This section describes a search for the biaxial strain in the (001) plane at which the calculated volume per atom of ZrHf2TiO8 (Pm) equals 11.097 Å³ within 0.020 Å³. All runs used PET-MAD-S 1.6 as implemented in UPET 0.3.1. Runs are available at -2.4, -1.6, -0.8 and 0 % and at no other settings.

We began at -0.8 %, which yields 11.159 Å³.

The current value is too high. As stretching a crystal usually gives it more volume, the appropriate next setting is -1.6 %, and this yields 11.056 Å³.

Between the neighbouring settings -1.6 % and -0.8 % the result passes through the target of 11.097 Å³, but neither setting itself comes within the tolerance. The best available result is therefore that for -1.6 %, 11.056 Å³. On a linear interpolation, the target corresponds to about -1.28 %.